Target: a density of 7.0 g/cm³, within 0.2 g/cm³, among 10 crystals that contain sulfur. Each candidate is calculated separately with PBEsol in VASP.

The following table gives the mean atomic mass, known beforehand, for every candidate.

| candidate | mean atomic mass (u) |
|---|---|
| Na3Sc2InS6 (C2/m) | 38.8 |
| W2MoS9 (Cmmm) | 62.7 |
| Mg7ZnTeSeS6 (Cm) | 39.7 |
| AlInS3 (P6_3/mmc) | 47.6 |
| NaCSN (Pbcm) | 20.3 |
| Sb2CS (P6_3/mmc) | 71.9 |
| MgCu2SnS4 (I-4) | 49.8 |
| AlAgSeS (P-4) | 61.5 |
| Be3HgSeS3 (P3m1) | 50.3 |
| Ta2SeS (P-6m2) | 118.2 |

The selection uses a trend seen in earlier results for crystals that contain sulfur: a higher mean atomic mass mostly comes with a higher density.

Starting with W2MoS9 gives 3.8 g/cm³. Too low. Moving to a higher mean atomic mass, Sb2CS (71.9 u) is calculated next and gives 6.5 g/cm³. Since the result falls short of the target, the search turns to Ta2SeS, whose mean atomic mass is higher, at 118.2 u. Its result is 12.2 g/cm³. Search ended without a match. From the results obtained and the search rule, the wanted crystal should have a mean atomic mass between 71.9 u and 118.2 u. No untried candidate falls in this interval. Closest result: Sb2CS, with 6.5 g/cm³.